This section determines the pressure at which the lattice parameter a of Sr2ZrO4 (I4/mmm) reaches 4.0533 Å, within 0.0070 Å. The answer is obtained from PBEsol calculations in VASP. The available runs are restricted to the settings 0, 4, 8 and 12 GPa.

The initial run is made at 0 GPa and gives 4.1078 Å. It is known that pressure usually shortens the lattice parameters. With the present value too high, the appropriate next setting is 8 GPa, and it gives 4.0327 Å. From the last two runs, a linear estimate puts the target at approximately 5.8 GPa. The next run is therefore at 4 GPa, the nearest setting available, and gives 4.0678 Å. No available setting reproduces the target of 4.0533 Å within the tolerance. It lies between the results for the neighbouring settings 4 GPa and 8 GPa, of which 4 GPa is closer, with 4.0678 Å. Linear interpolation between the two gives about 5.7 GPa.